We searched for the pressure that brought the volume per atom of AlCu2Ag (R-3m) to 13.667 Å³, within 0.070 Å³, using PBE calculations performed with VASP 6.6.1. The grid of settings comprised 0, 4, 8 and 16 GPa only.

The first run, at 0 GPa, gave 14.116 Å³.

Because pressure lowers the volume per atom, and the result up to that point was too high, 4 GPa was chosen next. It gave 13.678 Å³. This agreed with the target of 13.667 Å³ within the tolerance, and no more runs were needed after two runs.